I wanted to find the biaxial strain in the (001) plane at which the product of resistivity and mean free path of MoSi2 (I4/mmm) reaches 49.81 ×10⁻¹⁶ Ω m², within 1.00 ×10⁻¹⁶ Ω m², using PBEsol calculations in the unnamed code. My runs are restricted to a fixed set of settings, namely -2.4, -1.2, 0, +1.2 and +2.4 %.

The first run, at 0 %, gave 51.75 ×10⁻¹⁶ Ω m².

The value is above the target. To find the direction, I tried -1.2 %, which gave 46.70 ×10⁻¹⁶ Ω m².

This search stops without a setting that meets the tolerance. The target of 49.81 ×10⁻¹⁶ Ω m² falls between the results of the adjacent settings -1.2 % and 0 %, and neither is close enough. The best available is 0 %, which gave 51.75 ×10⁻¹⁶ Ω m². A linear estimate between them places the target at about -0.5 %.